# Adjustment of thickness of a film with (111) faces to set the work function of Al3Rh (Cu3Au type)

The aim was to find the thickness of a film with (111) faces at which the work function of Al3Rh (Cu3Au type) reached 4.443 eV, within 0.020 eV. This was answered with PBEsol calculations in VASP. No runs were possible between or beyond the listed settings, which were 4.4, 8.9, 13.3 and 17.7 Å.

The search began at 13.3 Å, which gave 4.371 eV.

The result fell short of the target, but a single run gave no direction. A second run at 17.7 Å gave 4.330 eV.

The wrong way: a run on the other side, at 8.9 Å, gave 4.429 eV.

With 4.429 eV at 8.9 Å, the target was reached. In all, three runs were made.